Which of 12 crystals of space group I-4m2 has an effective hole mass of 2.64 mₑ, within 0.10 mₑ? To answer this, the effective hole mass is calculated for one candidate at a time with optB88-vdW in SIESTA. For each candidate, the band gap is known from earlier calculations and is given here.

\begin{tabular}{lr}
\hline
candidate & band gap (eV) \\
\hline
Ga2InN3 & 0.54 \\
AlGa2N3 & 2.32 \\
Zn2CdSe2S & 1.09 \\
Al3BiSb2 & 0.62 \\
Al3Sb2As & 0.96 \\
ZrHfSiGeO8 & 4.46 \\
Cd3Se2S & 0.64 \\
Mg5TeSe2S2 & 1.97 \\
Zn5SeS4 & 1.81 \\
MgZn2Se2S & 1.97 \\
Hf2SiGeO8 & 4.44 \\
ScGa2N3 & 1.75 \\
\hline
\end{tabular}

For crystals of space group I-4m2, earlier results indicate that the effective hole mass is mostly larger where the band gap is larger. This trend guides the choice.

1. The search starts with ScGa2N3, whose effective hole mass is found to be 0.96 mₑ.
2. Because the last result is too low, Hf2SiGeO8 is chosen next for its larger band gap, 4.44 eV. It yields 2.60 mₑ.

Since its value falls within the tolerance, this crystal is the one sought.